Which biaxial strain in the (010) plane gives the wanted in-plane stress for LuScSi2O7 (C2)

The in-plane stress of LuScSi2O7 (C2) should come to −4.4 GPa, within 0.4 GPa. I searched for the biaxial strain in the (010) plane that does this, using MACE-MPA-0 in MACE 0.3.16. Keep in mind that the settings are limited to -1.6, -0.8, +0.8 and +1.6 %.

I began with a run at +1.6 %. It came out at 4.2 GPa. The value so far is too high. We know that more stretching needs more tensile stress. So I tried −0.8 % next. It gives −2.1 GPa.

From the last two runs, a linear estimate gives roughly −1.68 %. So I ran −1.6 %, the nearest setting. That gave −4.2 GPa. This lies within the tolerance of the target. The search took three runs.